### Finding the crystal among crystals that contain tin with the wanted band gap

The task is to pick out, from 11 crystals that contain tin, one with a band gap of 2.6 eV within 0.1 eV. The candidates are calculated singly with r2SCAN+rVV10 in the unnamed code. Each candidate's mean atomic mass is known in advance, and the list is below.

```json
[
  {"candidate": "SrZrSnPbO6 (F-43m)", "mean atomic mass (u)": 60.07},
  {"candidate": "Ca4SnPbO8 (P2/m)", "mean atomic mass (u)": 43.87},
  {"candidate": "BaSnS2 (P2_1/c)", "mean atomic mass (u)": 80.04},
  {"candidate": "Lu3ScAu4Sn4 (P-43m)", "mean atomic mass (u)": 152.72},
  {"candidate": "CuAgPdSn (Pmmm)", "mean atomic mass (u)": 99.14},
  {"candidate": "CdSnS2 (P-6m2)", "mean atomic mass (u)": 73.81},
  {"candidate": "Ge7SnS8 (Cm)", "mean atomic mass (u)": 55.23},
  {"candidate": "Ni4AgSn2Sb (I4/mmm)", "mean atomic mass (u)": 87.73},
  {"candidate": "InAu4Sn2Sb (I4/mmm)", "mean atomic mass (u)": 157.73},
  {"candidate": "NbSn2BiO6 (Amm2)", "mean atomic mass (u)": 63.53},
  {"candidate": "SnPb2Se3 (P-3m1)", "mean atomic mass (u)": 128.34}
]
```

Previous calculations on crystals that contain tin show a pattern: where the mean atomic mass is higher, the band gap is mostly smaller. This steers our choice. Our first calculation, for Ni4AgSn2Sb, gives 0.0 eV. That is too low, so we moved to a crystal with a lower mean atomic mass: Ca4SnPbO8, at 43.87 u. It gives 2.5 eV. The target of 2.6 eV is met by Ca4SnPbO8, at 2.5 eV, and we stop there after two runs.